The question is at which biaxial strain in the (001) plane the volume per atom of Al7GaAs8 (P-4m2) reaches 22.395 Å³, within 0.020 Å³. Calculations with GFN1-xTB in tblite answer it. Runs are possible only at the following settings: 0, +1, +2 and +3 %.

At 0 %, the first run gives 21.959 Å³. The last result was too low. It follows from physics that stretching a crystal usually gives it more volume. The search accordingly proceeds to +1 %. The run gives 22.121 Å³. Drawing a straight line through the last two runs puts the target at about +2.7 %. The run is made at +3 %, as close as possible. It gives 22.390 Å³. This matches the target of 22.395 Å³ closely enough. The search ends.